For LiBO2 (I-42d), the thickness of a film with (110) faces that gives a minimum direct gap of 7.260 eV, within 0.010 eV, is sought here with HSE06@PBE in GPAW. Structures used here come from an earlier relaxation with PBE. The accessible settings are limited to 4.5, 6, 7.4 and 8.9 Å, and no intermediate values can be run.

Starting at 4.5 Å, the result is 6.997 eV. With the first run at the end of the available range and its result too low, all remaining candidates lie on one side. 7.4 Å is tried next and gives 7.299 eV. Since the results at 4.5 Å and 7.4 Å bracket the target, 6 Å is tried next and gives 7.267 eV. That result lies within the tolerance, so the search stops here after three runs.